Crystals that contain tin: looking for a chosen mean nearest-neighbour distance

We look for a crystal with a mean nearest-neighbour distance of 2.95 Å, give or take 0.05 Å, among 8 crystals that contain tin. The mean nearest-neighbour distance is computed for one candidate after another, with PET-MAD-S 1.6 in UPET.

We already have the mean atomic mass for all candidates, as listed below.

```
candidate,structure,mean atomic mass (u)
HgSn2Pb2Te5,P4mm,149.04
Ti4Ge2SnC3,P3m1,49.15
AuSn2AsO6,Pmm2,60.53
LaSn3,Cu3Au type,123.76
GeSnF4,C222_1,44.56
Si4GeSn3C8,R3m,39.82
Sc2GeSnTe5,Cm,102.14
KSn2I5,I4/mcm,113.88
```

Past results for crystals that contain tin point the way: a higher mean atomic mass has mostly come with a larger mean nearest-neighbour distance, and the choice follows from that. First up is Si4GeSn3C8, with a mean nearest-neighbour distance of 1.94 Å. Too low a value calls for a higher mean atomic mass. The candidate KSn2I5, with 113.88 u, is calculated next and gives 3.10 Å. A straight line through the last two results puts the target at a mean atomic mass of about 104.30 u. Of the candidates left, Sc2GeSnTe5 comes nearest (102.14 u), and it gives 2.87 Å. The search stops here without a match. Going by the results so far and the rule that guided the search, the crystal we are after should have a mean atomic mass between 102.14 u and 113.88 u, but none of the candidates not yet tried falls in that range. The closest result came from Sc2GeSnTe5, at 2.87 Å. This took three runs in total.